Using MACE-MPA-0 in MACE, I search for the biaxial strain in the (001) plane that gives Ni4Si3Ge (Pm) a strain normal to the plane of 0.795 %, with a tolerance of 0.200 %. The workflow only runs at a fixed set of settings, so I can choose among -1.6, -0.8, +0.8 and +1.6 % and no other values.

The first run, at +0.8 %, gives -0.883 %. At this point the result was too low. It is known that a crystal that is stretched in a plane usually gets thinner across it, so the next run used -1.6 % and gave 1.793 %. A straight line through the last two runs reaches the target at about -0.70 %. The nearest available setting is -0.8 %, which gives 0.880 %. That is within the tolerance, so the search stops here.